Of 10 crystals of three elements, we looked for one with a minimum direct gap of 1.414 eV to within 0.100 eV, calculating the minimum direct gap with HSE06 in VASP 6.6.1 for one candidate at a time. Structural relaxation had been done separately, with PBE.

Below is the mean atomic mass of each candidate, which was known before the search.

| candidate | mean atomic mass (u) |
|---|---|
| Sc2GaN3 (P-3m1) | 33.61 |
| Si3SnO8 (P3) | 27.58 |
| ZnSiN2 (Pna2_1) | 30.37 |
| ScGa2N3 (P3m1) | 37.74 |
| ScAgS2 (R3m) | 54.24 |
| HfTiS4 (Pc) | 59.10 |
| Al2Ga3P5 (R3m) | 41.80 |
| HfTiO4 (Pmn2_1) | 48.39 |
| Ba2SeO (P3m1) | 92.41 |
| Ga3Sb2P (I-4m2) | 80.61 |

For crystals of three elements, a higher mean atomic mass had mostly come with a smaller minimum direct gap in earlier results, so the search followed that trend.

1. The first candidate was ScGa2N3, with a minimum direct gap of 3.073 eV.
2. To bring the value down, we picked HfTiS4, with a higher mean atomic mass of 59.10 u, and obtained 1.441 eV.

It met the target of 1.414 eV, so no further crystals were examined.